The task is to find which of 14 films with (001) faces has an ionisation energy of 8.2 eV, within 0.2 eV. The ionisation energy is calculated with HSE06 in VASP 6.6.1, one candidate at a time. The structures used here are not relaxed with the present method but had been relaxed earlier with PBE.

For each candidate, the band gap is already known from previous calculations, and the table below gathers them.

| candidate | crystal structure | film | band gap (eV) |
|---|---|---|---|
| ScN(001) | – | 11 Å, Sc at the surface | 1.024 |
| Ba2TiO4(001) | I4/mmm | 6.7 Å | 3.182 |
| Zr3Ti3S4O8(001) | – | 8 Å, S at the surface | 2.497 |
| LiCl(001) | rock salt | 15.4 Å | 7.058 |
| OsS2(001) | Pa-3 | 11.3 Å | 1.156 |
| MgO(001) | rock salt | 4.2 Å | 4.682 |
| SrCO3(001) | Pnma | 12.7 Å | 4.928 |
| Mg2ZnO3(001) | Immm | 4.5 Å | 1.732 |
| CdSbS2Cl(001) | Pnma | 19.2 Å | 1.638 |
| BiF3(001) | Pnma | 7.6 Å | 5.731 |
| MgZnCdO3(001) | – | 9 Å, Cd at the surface | 1.446 |
| RbBH4(001) | F-43m | 10.4 Å | 6.709 |
| ZrTiO4(001) | – | 8 Å, O at the surface | 3.952 |
| HfO2(001) | I4_1/amd | 13.2 Å | 5.043 |

The choice is guided by what earlier results show for films with (001) faces: a larger band gap usually comes with a higher ionisation energy.

1. Starting with Zr3Ti3S4O8(001), we find an ionisation energy of 7.5 eV.
2. Too low. Following the rule of thumb, we choose Ba2TiO4(001), whose band gap of 3.182 eV is larger, and find 4.2 eV.
3. With Ba2TiO4(001) the value moved the wrong way. The band gap guides the search, but it does not decide everything, and we carry on. Since the value is too low, the next candidate is LiCl(001), with a larger band gap of 7.058 eV. Its result is 8.1 eV.

The result meets the target of 8.2 eV within the tolerance, and this crystal is the one sought.